For MgO (rock salt), we seek the biaxial strain in the (111) plane at which the minimum direct gap equals 4.5 eV within 0.1 eV, using PBE calculations in FLEUR MaX-R8.1. The structures used here come from an earlier relaxation with PBEsol. For reference, the available settings are -1, 0, +1 and +2 %, and no others.

We begin at 0 %, which gives 4.8 eV. The value is above the target, and a single run cannot tell the direction, so we try +2 % next. The result is 4.3 eV. A linear estimate from the last two runs puts the target near +1.2 %. The closest setting that can be used is +1 %, and it gives 4.5 eV. With this, the target of 4.5 eV is reached within the tolerance, and no further runs are needed.